The question addressed by these PBEsol calculations in VASP is at which biaxial strain in the (001) plane the mean nearest-neighbour distance of BaTiO3 (cubic perovskite) equals 2.1325 Å, within a tolerance of 0.0010 Å. Only the settings -1.2, 0, +1.2 and +2.4 % were available for the runs.

The search begins at 0 %, with a result of 2.1505 Å.

At this point the result is too high. It is known that stretching a crystal usually moves its atoms apart. This points the search toward -1.2 %, where the value is 2.1329 Å.

Since this falls within the tolerance, the search is finished.